# Search among crystals of space group I4mm that contain nitrogen for a wanted density of states near the Fermi level

We searched 11 crystals of space group I4mm that contain nitrogen for one with a density of states near the Fermi level of 0.373 states/eV per atom, within 0.006 states/eV per atom, calculating the density of states near the Fermi level of each candidate in turn with r2SCAN in VASP.

Before the search began, we collected the mean nearest-neighbour distance of each candidate from earlier calculations, as shown in the table.

| candidate | mean nearest-neighbour distance (Å) |
|---|---|
| HfTiSnN3 | 2.204 |
| Ti2MoCN2 | 2.095 |
| ZrAlMoN3 | 2.064 |
| Hf2Ti3CN4 | 2.123 |
| Nb2WCN2 | 2.121 |
| NbMo2CN2 | 2.088 |
| ZrHfMoN3 | 2.181 |
| Ti2VCN2 | 2.075 |
| ZrHf2CN2 | 2.267 |
| HfTi3NbN5 | 2.124 |
| HfTaNbN3 | 2.173 |

We used a trend seen in earlier results for crystals of space group I4mm that contain nitrogen: a larger mean nearest-neighbour distance mostly went with a lower density of states near the Fermi level.

First, Ti2VCN2 was calculated, giving a density of states near the Fermi level of 0.452 states/eV per atom. With the result too high, we chose HfTi3NbN5, whose mean nearest-neighbour distance of 2.124 Å was larger. Its calculation gave 0.361 states/eV per atom. A linear estimate based on the last two results gave a mean nearest-neighbour distance of about 2.118 Å. Nb2WCN2, with 2.121 Å, came nearest of the candidates left and gave 0.391 states/eV per atom. That was too high, so a crystal with a larger mean nearest-neighbour distance came next: Hf2Ti3CN4, whose mean nearest-neighbour distance was 2.123 Å. It gave 0.369 states/eV per atom. With this result close enough to 0.373 states/eV per atom, the search among the crystals was complete.